### Crystals of space group Pmm2 and the search for a wanted formation energy

Using PBE in VASP, we calculate the formation energy of 11 crystals of space group Pmm2 one after the other until one reaches -2.952 eV/atom within 0.100 eV/atom. For every candidate the mean atomic mass is already known. The table gives it.

```
candidate   mean atomic mass (u)
Zr2HfSnO8                     51
Ni5PdSn2                      80
ZrCo3Si4                      48
Ag2AuRu                      128
TiWCN                         64
Zr3HfSi4                      71
TiTa2NbSi8                    61
Ti3NbO8                       30
ZnCu6Bi                       82
CuAg5Sb2                     106
NiIrSi2                       77
```

The choice of candidates draws on earlier results for crystals of space group Pmm2: within this group, a higher formation energy mostly accompanies a higher mean atomic mass. A first calculation, for Ag2AuRu, returns 0.343 eV/atom. We are above the target and move to Zr2HfSnO8, whose mean atomic mass of 51 u is lower. This gives -2.960 eV/atom. The crystal therefore satisfies the condition, and the search stops here.